One candidate at a time, MACE-MPA-0 calculations in MACE give the formation energy of 13 crystals of space group R3c, until one reaches −0.5721 eV/atom within 0.1000 eV/atom. Earlier calculations give the volume per atom of each candidate:

```
candidate  volume per atom (Å³)
GaInC3N6                  13.09
GaInTe3                   30.55
AlBiSe3                   25.66
LiNbSe3                   22.91
GdGaO3                    11.65
NaBiO3                    13.81
GaInO3                    11.43
CuSnO3                    11.52
AlBiO3                    11.62
LiNbO3                    11.18
AlInSe3                   23.37
SrTiO3                    12.37
LiNbS3                    19.63
```

Previous work on crystals of space group R3c shows that their volumes per atom and formation energies mostly increase together, which guides the selection. The calculation for CuSnO3, the first candidate, gives −1.2582 eV/atom. Since the value falls short of the target, NaBiO3 follows, with a larger volume per atom of 13.81 Å³. It yields −1.2547 eV/atom. This is too low, so a crystal with a larger volume per atom is next: LiNbS3, with 19.63 Å³. It gives −0.8831 eV/atom. A straight line through the last two results puts the target at a volume per atom of about 24.50 Å³. Of the remaining candidates, AlInSe3 comes nearest, with 23.37 Å³, and it gives −0.5865 eV/atom. Its value matches the target of −0.5721 eV/atom within the tolerance, so this is the crystal the search looked for.